Finding a crystal with the wanted electronic permittivity among crystals of two elements

This page records a search among 8 crystals of two elements for an electronic permittivity of 4.584 (tolerance 0.070). Calculations were done one by one with PBE+D4 in VASP 6.6.1. For each candidate, the band gap from earlier calculations is as follows.

```
candidate    structure  band gap (eV)
NaH          rock salt          3.802
MgCl2        CdI2 type          5.571
MgBr2        CdI2 type          4.382
MgI2         CdI2 type          3.492
SrF2          fluorite          6.819
BN         zinc blende          4.466
AlN           wurtzite          4.255
AlN        zinc blende          3.318
```

I chose the next candidate using a trend from earlier results for crystals of two elements: where the band gap is larger, the electronic permittivity is mostly lower.

First candidate: MgBr2, with 3.393.

Too low. I moved to MgI2, whose band gap is smaller at 3.492 eV, and got 4.340.

Below the target, so I went to a smaller band gap. AlN (zinc blende) (3.318 eV) gives 4.574.

This crystal fits the target within the tolerance, and I stopped the search after three runs.